**Screening films with (11-20) faces for a target band gap**

We search 15 films with (11-20) faces for a band gap of 2.12 eV, within 0.10 eV, running HSE06 in the unnamed plane-wave code on a single candidate at each step. Earlier calculations provide the following values of the mean nearest-neighbour distance for the candidates.

| candidate | crystal structure | film | mean nearest-neighbour distance (Å) |
|---|---|---|---|
| ScInS2(11-20) | P6_3/mmc | 5.5 Å | 2.58 |
| SrMg2As2(11-20) | P-3m1 | 13.2 Å | 2.74 |
| MgTe(11-20) | NiAs type | 8.4 Å | 2.86 |
| MgTiO3(11-20) | R3c | 5.1 Å | 1.84 |
| SrTa2O6(11-20) | P-31m | 5.3 Å | 1.94 |
| GaCdSbSe(11-20) | R3m | 19.4 Å | 2.55 |
| Hf2CN4(11-20) | P-3m1 | 3.5 Å | 1.66 |
| In4AsP3(11-20) | P3m1 | 8.4 Å | 2.53 |
| Y2ZnNiO6(11-20) | R-3 | 8.1 Å | 1.93 |
| CaCu2S2(11-20) | P-3m1 | 15.4 Å | 2.44 |
| Mg2Zn3TeSe4(11-20) | R3m | 4.1 Å | 2.45 |
| SnPb3O6(11-20) | R-3 | 5.9 Å | 2.07 |
| In2O3(11-20) | R-3c | 5.5 Å | 2.07 |
| Zn2Cd2SeS3(11-20) | R3m | 8.0 Å | 2.38 |
| La2MgMnO6(11-20) | R-3 | 5.5 Å | 1.95 |

For films with (11-20) faces, earlier results indicate that the mean nearest-neighbour distance and the band gap mostly move in opposite directions. The search therefore picks candidates by their mean nearest-neighbour distance.

1. For the first candidate, SrMg2As2(11-20), the calculation yields a band gap of 1.92 eV.
2. Too low, so we turn to ScInS2(11-20), whose mean nearest-neighbour distance of 2.58 Å is smaller. It gives 1.89 eV.
3. For ScInS2(11-20), the rule of thumb fails: the result moves away from the target. The mean nearest-neighbour distance is therefore only a rough guide, and we keep searching. Since the value is too low, the next choice is In4AsP3(11-20), with a smaller mean nearest-neighbour distance of 2.53 Å. The calculation returns 2.06 eV.

This meets the target of 2.12 eV, and the search stops after three runs.